Search for the pressure that gives Mg5PbSe3S3 (Cm) a target lattice parameter b

At which pressure does the lattice parameter b of Mg5PbSe3S3 (Cm) come to 4.13 Å, within 0.01 Å? Calculations with MS2, run in VASP 6.6.1, are used to answer this. No settings other than 0, 2, 4 and 8 GPa are available for runs.

The first run is made at 8 GPa. Result: 4.01 Å.
So far the result is too low. It is known that pressure usually shortens the lattice parameters. The next setting was therefore 4 GPa, which gave 4.07 Å.
The last two runs, joined by a straight line, point to about 0.0 GPa. At 0 GPa, the nearest available, 4.18 Å is obtained.
A linear estimate from the last two runs puts the target near 1.8 GPa. The closest setting available is 2 GPa, which gives 4.13 Å.
With this, the target of 4.13 Å is matched within the tolerance. The search ends here.